Among 8 crystals of space group P-6m2, a crystal with a minimum direct gap of 2.01 eV (tolerance 0.05 eV) is sought. Candidates are calculated one after the other with rVV10 using Quantum ESPRESSO 7.5.

The table below lists the candidates together with their formation energy, as obtained in earlier calculations.

```
candidate  formation energy (eV/atom)
YPbPI2                         -0.705
MoTe2                          -0.130
BN                             -1.344
BP                             -0.071
WMoS4                          -0.938
WMoSe4                         -0.527
ScPbPI2                        -0.681
WMoTe2Se2                      -0.264
```

Among crystals of space group P-6m2, those with a higher formation energy have mostly been found to have a smaller minimum direct gap. The choice is guided accordingly.

Starting with YPbPI2, the result is 0.77 eV.

As the value lies below the target, BN is selected, having a lower formation energy of -1.344 eV/atom. It gives 4.43 eV.

A straight line through the last two results puts the target at a formation energy of about -0.921 eV/atom. Of the remaining candidates, WMoS4 comes nearest (-0.938 eV/atom) and gives 1.39 eV.

On the basis of the results obtained and the rule by which the search was guided, the wanted crystal is expected to have a formation energy between -1.344 eV/atom and -0.938 eV/atom. No untried candidate falls within this range, and the search is therefore closed without a match. The closest result, 1.39 eV, was obtained for WMoS4.